Searching over share of Mo replaced by Ta for a target formation energy in WMo3N4 (P-6m2)

For WMo3N4 (P-6m2), we look for the share of Mo replaced by Ta that gives a formation energy of -0.70 eV/atom (within 0.04 eV/atom). Calculations with RPA@r2SCAN in VASP 6.6.1 will tell us. A note on structures. These were relaxed with r2SCAN before the calculations here. We can only run the calculation at a fixed set of settings. These are 0, 33.3, 66.7 and 100 %.

Run one, at 0 %, gives -0.25 eV/atom.

We started at the extreme setting. The value was too high. So we can only move in one direction, and 66.7 % comes next. It gives -0.73 eV/atom.

That meets the tolerance. No further runs are needed.

If we interpolate between runs, the exact value of -0.70 eV/atom falls at about 62.5 %.